At which shear strain between [001] and [010] does the band gap of Al4As3P (Amm2) reach 1.31 eV, within 0.02 eV? This section answers the question with r2SCAN+rVV10 calculations in the unnamed plane-wave code. Calculations are available at 0, +1.8, +3.6 and +5.4 % and at no other settings.

As a starting point, we take +3.6 %. The result is 1.42 eV.

The value is above the target. With only one run, the direction is not yet known, so we try 0 % next, which gives 1.60 eV.

If we draw a straight line through the last two results, it meets the target at roughly +5.8 %. We use the closest setting, +5.4 %, and obtain 1.30 eV.

This is within the tolerance, so the search ends after three runs.